For HfNb3Si3Ge (Pm), the mean nearest-neighbour distance should reach 2.552 Å, within 0.001 Å. The task is to find the strain along [010] under uniaxial stress at which this happens. Each run is a PBE calculation in VASP. The calculations can only be done at -0.5, 0, +0.5 and +1 %.

At 0 %, the first run gives 2.548 Å.

So far the result is too low. Since stretching a crystal usually moves its atoms apart, the next setting should be +0.5 %. The run with +0.5 % gives 2.551 Å.

This result is within the tolerance of the target. The search ends here.